Tuning the minimum direct gap of Ba2HfTiO6 (P4/mmm) by pressure

For Ba2HfTiO6 (P4/mmm), I need the pressure that brings the minimum direct gap to 2.49 eV, within 0.01 eV. The runs use LDA in Quantum ESPRESSO 7.5. Structural relaxation was done separately, with PBEsol. The available settings are 0, 3, 6 and 12 GPa, and nothing in between.

Starting point 0 GPa. Result: 2.41 eV. Since the first run sat at an extreme setting and gave too low a value, only one direction is left to search. The next run used 6 GPa. It gave 2.49 eV. This result is within the tolerance, so no further runs are needed.